A Young's modulus of 345 GPa, with a tolerance of 10 GPa, is to be found among 14 crystals that contain indium. Each candidate is calculated separately with PBEsol in VASP.

Earlier calculations provide formation energy for all candidates, as summarised below.

| candidate | structure | formation energy (eV/atom) |
|---|---|---|
| InNiSb2 | P-4m2 | 0.09 |
| Sc4InN5 | I4/mmm | -1.62 |
| Al2In2AsP3 | Pm | -0.34 |
| Sc2InBiN4 | P4/mmm | -0.67 |
| In6AsP5 | Cm | -0.20 |
| YAl2InN4 | C2/m | -0.98 |
| Al3GaInSb5 | R3m | -0.09 |
| InAgHg2Te4 | I-42m | -0.18 |
| InCuPd2 | I4/mmm | -0.42 |
| GaIn3P4 | Amm2 | -0.23 |
| InI | Cmcm | -0.59 |
| YSc2In2N5 | Immm | -1.10 |
| AlGa4InP6 | R3 | -0.38 |
| Y3InO | Pm-3m | -1.55 |

Earlier results for crystals that contain indium indicate that those with a higher formation energy mostly have a lower Young's modulus, and the choice was guided by this.

1. A first calculation for YSc2In2N5 yields 270 GPa.
2. To bring the result up, Y3InO was tried, having a lower formation energy of -1.55 eV/atom. It gives 133 GPa.
3. The rule of thumb fails for Y3InO, whose result is further from the target. This shows that formation energy is not the whole story, and the search continues. To bring the result up, Sc4InN5 was tried, having a lower formation energy of -1.62 eV/atom. It gives 349 GPa.

This is therefore the crystal that was being looked for, with the target of 345 GPa met within tolerance.